Identifying a crystal with a specified Young's modulus among crystals that contain phosphorus

The Young's modulus of 11 crystals that contain phosphorus is calculated one candidate after another with r2SCAN in VASP, until one is within 4.0 GPa of 169.6 GPa. From earlier calculations, the formation energy of each candidate is known. The values are given in the following table.

\begin{tabular}{lrr}
\hline
candidate & structure & formation energy (eV/atom) \\
\hline
In4AsP3 & I-42m & -0.374 \\
In2CdSnAs2P2 & Fmm2 & -0.279 \\
YP & rock salt & -1.888 \\
AlGaPN & Pmn2\_1 & -0.572 \\
AlInSbP & R3m & -0.345 \\
AlInSbP & P3m1 & -0.335 \\
Ga3AsP2 & I-4m2 & -0.493 \\
HfPN3 & Amm2 & -1.118 \\
BaSbPO2 & P4/mmm & -1.210 \\
GaPd5P & P4/mmm & -0.587 \\
NbFeP & half-Heusler & -0.635 \\
\hline
\end{tabular}

The choice was guided by earlier results for crystals that contain phosphorus, in which a higher formation energy mostly comes with a lower Young's modulus.

The search begins with Ga3AsP2, which gives 127.7 GPa. Because the result is too low, NbFeP is calculated next, as its formation energy of −0.635 eV/atom is lower. It gives 297.0 GPa. A straight line through the last two results puts the target at a formation energy of about −0.528 eV/atom. Of the crystals left, AlGaPN comes nearest, at −0.572 eV/atom, and gives 168.5 GPa. The result for AlGaPN, 168.5 GPa, meets the target of 169.6 GPa. In total three runs were needed.